Selecting among sheets that contain platinum by effective hole mass

One candidate at a time, PBE+D3(BJ) calculations in VASP give the effective hole mass of 9 sheets that contain platinum, until one reaches 0.8 mₑ within 0.1 mₑ.

For each candidate, the minimum direct gap is already known from earlier calculations:

\begin{tabular}{lrr}
\hline
candidate & form & minimum direct gap (eV) \\
\hline
Pt2Sn2SeS7 & single layer & 1.834 \\
PtSn2Se5S & 2 layers & 1.148 \\
PtO2 & single layer & 2.138 \\
Pt3SnS8 & 2 layers & 1.254 \\
PtSnSeS3 & 2 layers & 1.132 \\
PtSnSe2S2 & 3 layers & 0.837 \\
PtSnSe3S & 2 layers & 1.037 \\
HfPtSe3S & 4 layers & 0.867 \\
TiPt2Se4S2 & single layer & 0.677 \\
\hline
\end{tabular}

The choice of candidate follows a trend from earlier results for sheets that contain platinum: where the minimum direct gap is larger, the effective hole mass is mostly larger as well.

For PtSn2Se5S, the first candidate, the result is 1.2 mₑ. Too high. The next candidate, HfPtSe3S, has a smaller minimum direct gap of 0.867 eV and gives 0.4 mₑ. Drawing a straight line through the last two results places the target near a minimum direct gap of 1.008 eV. Next is PtSnSe3S (1.037 eV), which gives 0.4 mₑ. The result is too low, so the next candidate has a larger minimum direct gap: PtSnSeS3, with 1.132 eV. It gives 0.8 mₑ. The result is close enough to the target, and the search stops at this crystal.